This search runs through 11 crystals of space group R-3 one by one. It stops at a density of 4.958 g/cm³, within 0.100 g/cm³. All calculations use PBEsol in VASP.

For every candidate, the mean atomic mass is already known:

\begin{tabular}{lr}
\hline
candidate & mean atomic mass (u) \\
\hline
FeNiC2O6 & 23.46 \\
CoSnO3 & 45.13 \\
GaInS3 & 56.14 \\
AlGaSe3 & 66.72 \\
CaLu2CrO6 & 53.80 \\
MgAg2C2O6 & 32.73 \\
La2PtSnO6 & 68.76 \\
LiIrF6 & 39.14 \\
Ba2CuB6O12 & 28.34 \\
Sn & 118.71 \\
Zn3CdSe8 & 78.36 \\
\hline
\end{tabular}

Earlier results cover crystals of space group R-3. In these, the density is mostly higher where the mean atomic mass is higher. The search uses this as a guide.

The first candidate is LiIrF6. Its density comes out at 5.147 g/cm³. That is too high. The next candidate has a lower mean atomic mass: MgAg2C2O6, at 32.73 u. It gives 4.985 g/cm³. The result matches 4.958 g/cm³. This crystal is the answer.